**AlN (wurtzite): adjusting share of Al replaced by B to reach a given Young's modulus**

This entry determines, by PBEsol calculations in Quantum ESPRESSO, the share of Al replaced by B at which AlN (wurtzite) attains a Young's modulus of 464 GPa within 20 GPa. Calculations can be done at 0, 50, 75 and 100 % and at no other settings.

The run at 75 % comes first and gives 534 GPa. Too high. To find the direction I need a second point, and at 0 % I obtain 299 GPa. Drawing a straight line through the two latest results, I expect the target at roughly 53 %. The nearest setting I can use is 50 %. It gives 409 GPa. No available setting meets the target. The neighbouring settings 50 % and 75 % give results on either side of 464 GPa, and neither is close enough. I report 50 % as the closest, with 409 GPa, and estimate by linear interpolation that the target would be reached at about 61 %.